We search 10 crystals that contain phosphorus for an effective electron mass of 0.13 mₑ within 0.02 mₑ, running r2SCAN+D3(BJ)-ATM in the unnamed code for one candidate after another. Previous calculations provide the minimum direct gap of every candidate, as listed below.

| candidate | minimum direct gap (eV) |
|---|---|
| Al6As5P (P31m) | 2.418 |
| CaCdSn2P4 (I-4) | 1.165 |
| GaIn4P5 (R3m) | 0.917 |
| MgCdSn2P4 (I-4) | 1.383 |
| Ca2PH3O6 (P-62m) | 2.032 |
| BaSnP2O8 (C2/m) | 4.969 |
| ZnAlPS (R3m) | 2.642 |
| AsPO4 (Cmcm) | 1.728 |
| B6PN5 (Cm) | 2.358 |
| LiPTeO6 (Imma) | 2.814 |

The choice of candidate follows a trend seen in earlier results for crystals that contain phosphorus: a larger minimum direct gap mostly comes with a larger effective electron mass.

First, ZnAlPS is calculated, giving an effective electron mass of 0.37 mₑ. That is too high, so a crystal with a smaller minimum direct gap comes next: MgCdSn2P4, with a minimum direct gap of 1.383 eV. It gives 0.13 mₑ. The search therefore ends here, with this crystal as the one sought.